### Which of the crystals of space group Pmm2 has the wanted maximum zone-centre phonon frequency without LO shift

To find a crystal with a maximum zone-centre phonon frequency without LO shift of 97.63 cm⁻¹, within 20.00 cm⁻¹, among 10 crystals of space group Pmm2, we calculate the maximum zone-centre phonon frequency without LO shift of the candidates one by one, with PBE in VASP.

We already know the mean atomic mass of all candidates, as follows.

| candidate | mean atomic mass (u) |
|---|---|
| AlGaBiP | 84 |
| AlInAsP | 62 |
| AlInAsN | 58 |
| TaNb3Sb4 | 118 |
| HfTiGe2O6 | 47 |
| NiPdGe2 | 78 |
| Al8AsP7 | 32 |
| Ca2ScTaO6 | 40 |
| SnPbSe2 | 121 |
| YTaPb2O6 | 78 |

For crystals of space group Pmm2, earlier results suggest that where the mean atomic mass is higher, the maximum zone-centre phonon frequency without LO shift is mostly lower. That points us toward the next candidate.

For AlInAsP, the first candidate, the maximum zone-centre phonon frequency without LO shift is 382.99 cm⁻¹.

The result exceeds the target. Next comes AlGaBiP, with a higher mean atomic mass of 84 u, and it gives 364.13 cm⁻¹.

Since the value is too high, we pick a candidate with a higher mean atomic mass. That is TaNb3Sb4, at 118 u, which yields 228.61 cm⁻¹.

We are above the target, so we move to a higher mean atomic mass and take SnPbSe2 (121 u). The result is 90.88 cm⁻¹.

This is the crystal we were looking for, and the search ends here.